The task is to find, among 17 crystals of space group P-43m, one with an effective hole mass of 2.88 mₑ within 0.02 mₑ. Candidates are calculated one by one with LDA in CP2K. From earlier calculations, the candidates have the following values of band gap:

```
candidate	band gap (eV)
Si3SnC4	1.699
B4P3N	0.587
Mg3CdSe4	1.777
Si5Sn3	0.551
AlGa3Sb4	0.406
K7NaS4	2.320
Al4Sb3As	0.797
Na2Zn3Te4	1.010
B4Sb3P	0.842
Al3GaSb4	0.475
B4SbP3	0.946
B4PN3	1.750
Al3GaP4	1.496
Al4As3P	1.380
GaB3As4	0.469
Ga3AlAs4	0.780
Zn4Te3Se	1.072
```

Earlier results for crystals of space group P-43m show that those with a larger band gap mostly have a larger effective hole mass. This guides the choice among the candidates.

For the first candidate, B4SbP3, the effective hole mass comes out as 0.29 mₑ.

Too low, so the search moves to a larger band gap. The choice is Mg3CdSe4, with 1.777 eV, which gives 0.37 mₑ.

The value is too low. With a larger band gap of 2.320 eV, K7NaS4 is next and gives 2.88 mₑ.

The result lies within the tolerance, so this crystal is the one sought. The search took three runs.